Using MACE-MPA-0 in MACE 0.3.16, we calculate the transverse speed of sound of 11 crystals of space group Pmm2 one by one until a value of 3.24 km/s, within 0.05 km/s, turns up.

The table below gives the known mean atomic mass of every candidate.

```
candidate    mean atomic mass (u)
TaCo8NiMo2                   75.3
MnFe2Ni6Pt3                  92.0
Co3Rh                        69.9
NiIrW2                      154.6
Nb3Co3Ru5Mo                  88.1
ZrTiCr2N4                    37.4
Pt2WMo                      167.5
FeNi2Rh                      69.0
FeCo2Ni4Cu                   59.0
TiTa2NbSi8                   60.6
Co2AgIr                     104.5
```

We choose candidates with one rule in mind: in earlier results for crystals of space group Pmm2, those with a higher mean atomic mass mostly had a lower transverse speed of sound. For Co3Rh, the first crystal calculated, the transverse speed of sound is 3.16 km/s. That's too low, so next is a crystal with a lower mean atomic mass: TiTa2NbSi8, at 60.6 u. It gives 3.80 km/s. A linear estimate based on the last two results gives a mean atomic mass of about 68.7 u. The closest remaining candidate, FeNi2Rh with 69.0 u, gives 3.22 km/s. This is the crystal we were looking for, so the search ends here.